**Matching a target phonon-limited resistivity at 300 K among crystals that contain titanium**

Among 14 crystals that contain titanium, we look for one with a phonon-limited resistivity at 300 K of 6 μΩ cm, within 1 μΩ cm, calculating each candidate separately with PBEsol in the unnamed code.

The Drude plasma energy of each candidate is known from earlier calculations and is listed below.

```
candidate,structure,Drude plasma energy (eV)
TiTaRu2,Heusler,5.07
TiMo5,P4/mmm,6.65
TiMoN,Imma,3.98
TiAl3,I4/mmm,4.25
TiTaRe2,P4mm,5.86
TiW3,P4/mmm,7.21
TiAlC2,R-3m,5.69
TiGe,Cmcm,2.73
TiTaN,P4/nmm,3.86
Ti3Ru2Mo,P4/mmm,5.57
TiTaGe2,R-3m,4.21
TiWGe4,P4/mmm,4.54
TiW2CN2,P-6m2,2.57
TiNbN,P3m1,2.39
```

Within crystals that contain titanium, those with a higher Drude plasma energy have mostly shown a lower phonon-limited resistivity at 300 K in earlier results, and this guides the search.

The search begins with TiTaN. Its phonon-limited resistivity at 300 K is 31 μΩ cm. This is too high, so a crystal with a higher Drude plasma energy is tried next: TiMo5, whose Drude plasma energy is 6.65 eV. It gives 6 μΩ cm. This crystal is the one that was looked for, and the search ends here.